## Adjusting pressure to reach a set minimum direct gap in MgGeO3 (C2/c)

This search looked for the pressure that brought the minimum direct gap of MgGeO3 (C2/c) to 2.632 eV, with a tolerance of 0.007 eV, using rev-vdW-DF2 in VASP. Structural relaxation had been done earlier with PBE, and those structures were used as input. The workflow allowed runs at 0, 1.5, 3, 4.5 and 6 GPa and at no other settings.

At 0 GPa, the first run gave 2.517 eV. A value that was too low came from the first run, which had used the setting at the end of the range. The search therefore continued with 3 GPa on the only side left, and this run gave 2.591 eV. From the last two runs, a linear estimate placed the target near 4.7 GPa. The nearest available setting, 4.5 GPa, gave 2.628 eV. The tolerance was met at this point, and the search ended.